Adjusting share of As replaced by P to reach a target lattice parameter b for AlGa4Sb3As2 (Cm)

Calculations with PBE in the unnamed code are used to find the share of As replaced by P that gives AlGa4Sb3As2 (Cm) a lattice parameter b of 7.3361 Å, with a tolerance of 0.0070 Å. Runs are available at 0, 25, 50, 75 and 100 % and at no intermediate or further settings.

Starting at 75 %, the calculated value is 7.2670 Å. This is too low. Since one run does not show which direction to go, a second run is made at 100 %. It gives 7.2328 Å. Drawing a straight line through the last two points puts the target near 24 %. The run at 25 %, the nearest available setting, gives 7.3352 Å. This meets the target within the tolerance. The search stops here, with three runs made in total.

The table below records each of the runs described above in the sequence in which they were carried out.

```
share replaced (%),b (Å)
75,7.2670
100,7.2328
25,7.3352
```